The question is which of 12 crystals that contain nickel has a bulk modulus of 106.49 GPa, within 5.00 GPa. The bulk modulus is calculated for one candidate at a time with LDA in GPAW. The table below lists the volume per atom of each candidate, as known from earlier calculations.

| candidate | volume per atom (Å³) |
|---|---|
| TiNi (CsCl type) | 12.67 |
| MgNi2Sn (Heusler) | 13.58 |
| Cd3Ni (Cu3Au type) | 16.29 |
| TiNi2Sn (Heusler) | 13.31 |
| Al2NiMo (Heusler) | 13.01 |
| NiW3 (Cu3Au type) | 14.04 |
| Al2NiCu (P4/mmm) | 11.87 |
| AlNiCu (Imm2) | 11.36 |
| Y2Ni2SiTe (R3m) | 18.68 |
| ScNi2Sn (Heusler) | 14.18 |
| HfGaNi2 (Heusler) | 13.13 |
| FeNi3 (Cu3Au type) | 10.26 |

For crystals that contain nickel, earlier results show that those with a larger volume per atom mostly have a lower bulk modulus. That helps decide which candidate to try next.

1. First up is AlNiCu, and its bulk modulus is 181.62 GPa.
2. The value is above the target. A crystal with a larger volume per atom is needed, so I took ScNi2Sn (volume per atom of 14.18 Å³), and it gives 157.95 GPa.
3. That is too high, so the next candidate should have a larger volume per atom: Cd3Ni, with 16.29 Å³. It gives 115.61 GPa.
4. This is too high. Going to a larger volume per atom leads to Y2Ni2SiTe, at 18.68 Å³, which gives 105.04 GPa.

So this is the one, and the search ends after four runs.